The aim is an electron affinity of 3.503 eV, within 0.070 eV, among 12 films with (11-20) faces. Each candidate gets its own PBEsol+D3 calculation in SIESTA 5.4.2. For the structures, a prior PBE relaxation was used. The table below collects the band gap of each candidate, known from previous calculations.

| candidate | crystal structure | film | band gap (eV) |
|---|---|---|---|
| AlGa2AsP2(11-20) | P3m1 | 7.9 Å | 1.198 |
| Zn3CdO4(11-20) | P3m1 | 8.4 Å | 1.068 |
| Zn2CdO3(11-20) | P3m1 | 10.1 Å | 0.854 |
| MgZnO2(11-20) | R3m | 6.5 Å | 2.092 |
| AlGa4Sb5(11-20) | R3m | 4.4 Å | 1.110 |
| MgCd2SeS2(11-20) | P3m1 | 4.2 Å | 2.635 |
| MgZn3Se2S2(11-20) | P3m1 | 4.0 Å | 3.260 |
| AlInAsP(11-20) | R3m | 8.2 Å | 1.337 |
| GaAlSb2(11-20) | R3m | 13.2 Å | 0.682 |
| AlIn2P3(11-20) | P3m1 | 6.2 Å | 0.699 |
| InN(11-20) | wurtzite | 10.7 Å | 0.393 |
| MgZn4SeS4(11-20) | R3m | 5.9 Å | 2.906 |

Earlier results for films with (11-20) faces show that those with a larger band gap mostly have a smaller electron affinity. This guides the choice among the candidates.

For AlGa2AsP2(11-20), the first candidate, the calculated electron affinity is 4.096 eV.

The result lies above the target, so the search moves to a larger band gap. MgZnO2(11-20), at 2.092 eV, gives 3.489 eV.

Close enough to 3.503 eV. This crystal is the one, found after two runs.